### Search over thickness of a film with (100) faces for a prescribed work function of NiSi (Pmmn)

Target: work function of NiSi (Pmmn) equal to 4.938 eV, tolerance 0.010 eV. Variable: thickness of a film with (100) faces. Method: PBEsol. Program: GPAW 26.7.0. Runs are available only at the following settings: 5.9, 7.4, 8.9 and 10.4 Å.

At 5.9 Å, the calculated value is 4.962 eV. Run 1 was made at an extreme setting, and its result was too high. The search therefore continues on one side only, with 7.4 Å. Result: 4.934 eV. This value lies within the tolerance around the target of 4.938 eV, so the search stops here.